We seek the biaxial strain in the (110) plane at which the density of AuPd3 (Cu3Au type) comes to 13.670 g/cm³, within 0.030 g/cm³. Each run is a calculation with PBE in VASP. Only the settings -2, -1, 0, +1 and +2 % can be computed.

The first run, at 0 %, gives 13.445 g/cm³. The current value is too low. Since stretching a crystal usually lowers its density, the setting should move accordingly. The next run uses -1 %. Its value is 13.565 g/cm³. A linear estimate from the last two runs puts the target near -1.9 %. We run at -2 %, the closest available setting, and obtain 13.659 g/cm³. The tolerance is satisfied. The search therefore ends.